### Volume per atom of GaInN2 (Pmn2_1) as a function of strain along [010] under uniaxial stress

This search determines the strain along [010] under uniaxial stress that gives GaInN2 (Pmn2_1) a volume per atom of 13.68 Å³ within 0.01 Å³. Each run is a PBE calculation in VASP 6.6.1. The available settings are limited to -2, -1, 0, +1 and +2 %.

Starting at -1 %, the result is 13.74 Å³.

The next run uses -2 % and gives 13.68 Å³. It was chosen because the value so far is too high and stretching a crystal usually gives it more volume. This is within the tolerance, and the search ends here.